A search of crystals that contain indium by maximum zone-centre phonon frequency without LO shift

Which of 9 crystals that contain indium has a maximum zone-centre phonon frequency without LO shift of 386 cm⁻¹, within 9 cm⁻¹? To find out, I calculated the maximum zone-centre phonon frequency without LO shift for one candidate at a time. I used PET-OMat-S+D3(BJ) in UPET. Earlier calculations provide the bulk modulus of all candidates. These values are listed below.

\begin{tabular}{lrr}
\hline
candidate & structure & bulk modulus (GPa) \\
\hline
InSb & zinc blende & 39 \\
Ga3In2P5 & R3m & 73 \\
GaInS2 & P3m1 & 33 \\
Al2InAsP2 & I-4m2 & 76 \\
Ga2In2Sb2AsP & Pm & 52 \\
In3AsP2 & Pmm2 & 61 \\
LaInSe3 & Pnma & 53 \\
In3As2P & P6\_3mc & 56 \\
ScIn5N6 & P31m & 129 \\
\hline
\end{tabular}

Earlier results for crystals that contain indium show a trend. Those with a higher bulk modulus mostly have a higher maximum zone-centre phonon frequency without LO shift. We use this to guide the choice.

1. For the first run, I chose In3AsP2. Its calculated maximum zone-centre phonon frequency without LO shift is 328 cm⁻¹.
2. Since the value is too low, the search moves to a higher bulk modulus. The next candidate is Ga3In2P5, with 73 GPa. It gives 381 cm⁻¹.

This crystal meets the target. No further candidates need to be checked.